The question is at which biaxial strain in the (010) plane the minimum direct gap of SrTiAl2O6 (Imm2) equals 2.139 eV, to within 0.006 eV. It is answered by PBE calculations carried out in VASP. Runs are available only at the following settings: -3, -2, -1 and 0 %.

First run: setting 0 %, result 2.098 eV. First run: boundary setting, value too low. Consequently only one direction is open. The next run, with −2 %, returns 2.149 eV. Since the results at −2 % and 0 % bracket the target, −1 % is chosen next. Result: 2.121 eV. Result of the search: no suitable setting. The target value 2.139 eV lies between the results for the neighbouring settings −2 % and −1 %. Of these, −2 % is closer, at 2.149 eV. Interpolating linearly between them places the target near −1.6 %.